Target: a band gap of 1.6 eV, within 0.1 eV. Candidates: 14 crystals that contain indium. Each is calculated with LDA (VWN) in FLEUR, one at a time. Structures were taken from an earlier relaxation with PBEsol.

We already have the mean atomic mass for every candidate, as follows.

```
candidate  structure  mean atomic mass (u)
InBN2            R3m                 38.41
NaIn           Fd-3m                 68.91
Cs2TiInH6      Fm-3m                 43.46
InNiCuSn       F-43m                 88.94
Al2GaInN4      P-42m                 36.82
ScInN2          R-3m                 46.95
Sc3InN4         R-3m                 38.21
NaInSe2         R-3m                 73.94
AlInAsP         P3m1                 61.92
Sc3InN4         Pmmm                 38.21
AlInCu2O4      P-3m1                 41.61
ScAlInN3        P3m1                 38.13
AlGa2InO6         R3                 37.72
Sc2GaInO6         Cm                 37.04
```

Earlier results for crystals that contain indium show that those with a higher mean atomic mass mostly have a smaller band gap. This guides the choice.

A first calculation on Al2GaInN4 gives 1.9 eV. This is too high. A crystal with a higher mean atomic mass is next: AlInCu2O4, with 41.61 u. It gives 0.7 eV. A straight line through the last two results puts the target at a mean atomic mass of about 38.02 u. Of those left, ScAlInN3 is nearest, with 38.13 u. It gives 1.6 eV. That is within the tolerance, so this crystal is the one sought. The search took three runs.